The search determines the shear strain between [001] and [110] at which the Fermi velocity of Ta (bcc) reaches 6.958 ×10⁵ m/s to within 0.007 ×10⁵ m/s, using HSE06 calculations in the unnamed code. Structures had previously been relaxed with r2SCAN. The computed data cover only the settings 0, +1.12, +2.25 and +3.38 %.

A first calculation at +2.25 % yields 7.018 ×10⁵ m/s. This is too high, and the direction is not yet known, so a second run is made at +1.12 %, giving 7.070 ×10⁵ m/s. By a straight line through the two latest runs, the target lies at about +3.6 %, so +3.38 % is next, giving 6.955 ×10⁵ m/s. This meets the target within the tolerance and concludes the search.